At which share of O replaced by N does the lattice parameter a of Mg2SiO4 (P-3m1) reach 6.013 Å, within 0.002 Å? We answer this with SevenNet-0 calculations in SevenNet 0.13.0. Only the settings 0, 3.12, 6.25 and 12.5 % are admissible for the calculations.

We start at 12.5 % and obtain 6.054 Å. The opening run at the edge of the range produced a value that is too high. With one side excluded, the search continues at 3.12 %, which yields 6.021 Å. Linear estimation from the two latest runs gives about 0.8 %. The nearest available setting is 0 %, which returns 6.012 Å. The search is complete after three runs, since this value matches the target within the tolerance.